We wish to identify which of 13 crystals of three elements comes within 0.20 ×10⁵ m/s of a Fermi velocity of 2.74 ×10⁵ m/s. Each candidate is calculated separately in Quantum ESPRESSO 7.5 with PBEsol. For each candidate, the mean nearest-neighbour distance is known from earlier calculations and is shown below.

| candidate | structure | mean nearest-neighbour distance (Å) |
|---|---|---|
| MnZnTe2 | P-3m1 | 2.83 |
| NbCrN2 | Pmm2 | 2.10 |
| ZnCuO2 | P3m1 | 1.94 |
| Ni2AuSn | F-43m | 2.66 |
| MgAgSb | half-Heusler | 2.80 |
| Cu2AgPt | R3m | 2.57 |
| Zr2ZnPt | P4mm | 2.78 |
| ScInPd2 | Heusler | 2.80 |
| RuMoN2 | P-3m1 | 2.14 |
| Ni2AuSn | Heusler | 2.64 |
| Mn2FePd | P4/mmm | 2.49 |
| Mn2SeO | R-3m | 2.29 |
| CoNiPt2 | I-4m2 | 2.61 |

Within crystals of three elements, earlier results show that the Fermi velocity is mostly higher when the mean nearest-neighbour distance is larger. This observation guides the choice that follows.

A first calculation is made for RuMoN2. The result is 3.89 ×10⁵ m/s. We are above the target, so we look for a smaller mean nearest-neighbour distance. The choice falls on ZnCuO2, with 1.94 Å, which gives 2.21 ×10⁵ m/s. Assuming a straight line through the two most recent points, the target should correspond to a mean nearest-neighbour distance of about 2.00 Å. We therefore calculate NbCrN2, whose mean nearest-neighbour distance of 2.10 Å is closest, and obtain 2.72 ×10⁵ m/s. The result for NbCrN2, 2.72 ×10⁵ m/s, is close enough to the target of 2.74 ×10⁵ m/s. In total, three runs were needed.